# Finding the strain along [100] under uniaxial stress at which Ba2RuSnO6 (P4/mmm) reaches a target density

At which strain along [100] under uniaxial stress does the density of Ba2RuSnO6 (P4/mmm) come to 6.885 g/cm³, within 0.007 g/cm³? This is determined with PBE in VASP 6.6.1. Runs exist for -2, -1, 0, +1 and +2 % and for no other setting.

A first run at -2 % gives 7.037 g/cm³.
Because stretching a crystal usually lowers its density, a value that is too high calls for 0 %. This gives 6.963 g/cm³.
A straight line through the last two runs reaches the target at about +2.1 %. The nearest available setting, +2 %, gives 6.889 g/cm³.
The result matches the target of 6.885 g/cm³ within tolerance, and no further runs are needed.

The runs described above are summarized in the following table, in order of execution.

| strain (%) | density (g/cm³) |
|---|---|
| -2 | 7.037 |
| 0 | 6.963 |
| 2 | 6.889 |